# Volume per atom screening of crystals that contain lead

The task is to find which of 10 crystals that contain lead has a volume per atom of 13.0 Å³, within 0.9 Å³. We calculate the volume per atom one candidate at a time with RPBE in VASP 6.6.1.

Each candidate's mean atomic mass is already known and appears below.

```
candidate                   mean atomic mass (u)
PbTe (rock salt)                             167
PbS (WC type)                                120
Pd3PbC (Pm-3m)                               108
PbTiO3 (cubic perovskite)                     61
PbO2 (fluorite)                               80
PbF2 (fluorite)                               82
CsPbCl3 (cubic perovskite)                    89
PbS (P4/nmm)                                 120
PbSe (CsCl type)                             143
PbSe (rock salt)                             143
```

Among crystals that contain lead, those with a higher mean atomic mass mostly have a larger volume per atom, according to earlier results. We use this to choose the next candidate.

The search begins with CsPbCl3. Its volume per atom comes out at 40.1 Å³. The result exceeds the target. We move to a lower mean atomic mass and take PbTiO3 (61 u), which yields 12.8 Å³. That result matches the target within the tolerance, and this crystal is the one the search looks for.